This entry searches 12 crystals of four elements for a maximum zone-centre phonon frequency without LO shift of 822.1 cm⁻¹ within 30.0 cm⁻¹, calculating one candidate at a time by AM05 in SIESTA 5.4.2. For each candidate, the table gives its mean nearest-neighbour distance from earlier calculations.

```
candidate,mean nearest-neighbour distance (Å)
Mg2GaAgTe4 (I-42m),2.7032
CsPbIF2 (P4/mmm),2.8594
NaBiSeS (R3m),2.9021
TlBiTeSe (C2/m),3.0896
TaAlPb2O6 (Fm-3m),2.1097
Cd2NiAuPb2 (F222),2.8291
TiNbMo2N4 (Pmmm),2.1256
AlGaInSb3 (P3m1),2.6962
Mg3PbSe2S2 (Cmmm),2.7071
ZrTiPb2O6 (P4/mmm),2.1472
Ba2NbAlO6 (Fm-3m),2.1445
CsLiMoO4 (F-43m),2.0348
```

For crystals of four elements, earlier results show that a lower maximum zone-centre phonon frequency without LO shift mostly comes with a larger mean nearest-neighbour distance. This guides my choice among the candidates. I start with Ba2NbAlO6 and obtain 758.2 cm⁻¹. The result stays under the target, so the next candidate should have a smaller mean nearest-neighbour distance. For CsLiMoO4, with 2.0348 Å, I get 952.5 cm⁻¹. On a straight line through the last two results the target lies at a mean nearest-neighbour distance of about 2.1084 Å, so I go to TaAlPb2O6, which comes nearest among the rest at 2.1097 Å. It yields 819.1 cm⁻¹. This crystal fits 822.1 cm⁻¹, and it ends the search after three runs.